For 10 crystals that contain oxygen, the band gap is not yet known. The crystal that reaches 4.09 eV, within 0.20 eV, is located by calculating the candidates successively with LDA in Quantum ESPRESSO 7.5. Listed below is the mean nearest-neighbour distance of each candidate, as found in earlier calculations.

<table>
<tr><th>candidate</th><th>structure</th><th>mean nearest-neighbour distance (Å)</th></tr>
<tr><td>VO2</td><td>rutile</td><td>1.879</td></tr>
<tr><td>K3TaSb2O9</td><td>P-3m1</td><td>2.126</td></tr>
<tr><td>MgHgO2</td><td>R-3m</td><td>1.989</td></tr>
<tr><td>Zr2SiGeO8</td><td>I-4</td><td>1.777</td></tr>
<tr><td>HfTiO4</td><td>Pc</td><td>1.898</td></tr>
<tr><td>ZrRe2O8</td><td>P-3m1</td><td>1.781</td></tr>
<tr><td>CaVPbO4</td><td>I4mm</td><td>2.033</td></tr>
<tr><td>AlBO3</td><td>R-3c</td><td>1.481</td></tr>
<tr><td>NbPbNO2</td><td>P4/mmm</td><td>2.163</td></tr>
<tr><td>MgO2</td><td>Pa-3</td><td>1.669</td></tr>
</table>

The selection is guided by a trend found earlier for crystals that contain oxygen: those with a larger mean nearest-neighbour distance tend to have a smaller band gap. The search begins with ZrRe2O8. Its band gap is calculated to be 0.00 eV. Since the value is too low, AlBO3 is calculated next, its mean nearest-neighbour distance (1.481 Å) being smaller. The result is 5.77 eV. This is too high, so a crystal with a larger mean nearest-neighbour distance is taken next: MgO2, whose mean nearest-neighbour distance is 1.669 Å. It gives 4.04 eV. Since this result is within the tolerance, the crystal in question is the one looked for.